The aim is to find, among 8 crystals that contain arsenic, one whose band gap comes to 1.70 eV, within 0.05 eV. I ran r2SCAN+D3(BJ) in GPAW for one candidate at a time. The structures used here had already been relaxed with PBE. I already had the mean atomic mass of each candidate. The list follows.

| candidate | mean atomic mass (u) |
|---|---|
| Al3Ga3Sb3As2P (P31m) | 70 |
| GaIn2As3 (P3m1) | 87 |
| Ga3InAs3P (Pmm2) | 72 |
| GaInSbAs3 (P3m1) | 89 |
| Si4GeSnAs8 (Pm) | 65 |
| Al5GaAs5P (Pm) | 51 |
| Al2Ga4As3P3 (P3m1) | 54 |
| Ga2SbAs (R3m) | 84 |

Earlier results show that, among crystals that contain arsenic, a higher mean atomic mass mostly goes with a smaller band gap. This guided which candidate I tried next.

The first candidate was Ga3InAs3P. Its band gap came out as 0.66 eV. That is too low, so I moved to a crystal with a lower mean atomic mass: Al5GaAs5P, at 51 u. It gave 1.70 eV. Al5GaAs5P gives 1.70 eV, close enough to 1.70 eV. In total I needed two runs.